### Selecting among crystals of space group I4/mmm by longitudinal speed of sound

This section searches 10 crystals of space group I4/mmm for a longitudinal speed of sound of 4.7 km/s, with a tolerance of 0.2 km/s. The calculations use SevenNet-l3i5 in SevenNet and proceed candidate by candidate.

The mean nearest-neighbour distance of each candidate has been calculated before. The table that follows reports these results.

```json
[
  {"candidate": "Na2PbO2", "mean nearest-neighbour distance (Å)": 2.25},
  {"candidate": "YSc2AlN4", "mean nearest-neighbour distance (Å)": 2.15},
  {"candidate": "Ta3NbIr4", "mean nearest-neighbour distance (Å)": 2.80},
  {"candidate": "HfTi2C3", "mean nearest-neighbour distance (Å)": 2.19},
  {"candidate": "Ni4Ru5", "mean nearest-neighbour distance (Å)": 2.55},
  {"candidate": "ZrH2", "mean nearest-neighbour distance (Å)": 2.09},
  {"candidate": "YSc2InN4", "mean nearest-neighbour distance (Å)": 2.31},
  {"candidate": "Sn", "mean nearest-neighbour distance (Å)": 3.33},
  {"candidate": "InNi3", "mean nearest-neighbour distance (Å)": 2.61},
  {"candidate": "YSc2GaN4", "mean nearest-neighbour distance (Å)": 2.18}
]
```

Among crystals of space group I4/mmm, a larger mean nearest-neighbour distance has in earlier results mostly gone together with a lower longitudinal speed of sound. The search draws on this tendency.

1. For YSc2GaN4, the first candidate, the calculation yields 8.0 km/s.
2. The value lies above the target. A larger mean nearest-neighbour distance is called for, and Ta3NbIr4, at 2.80 Å, gives 4.4 km/s.
3. A straight line through the last two results puts the target at a mean nearest-neighbour distance of about 2.75 Å. Among the remaining candidates, InNi3 comes nearest with 2.61 Å, and it gives 4.8 km/s.

This meets the target of 4.7 km/s within the tolerance. The crystal sought has been found after three runs.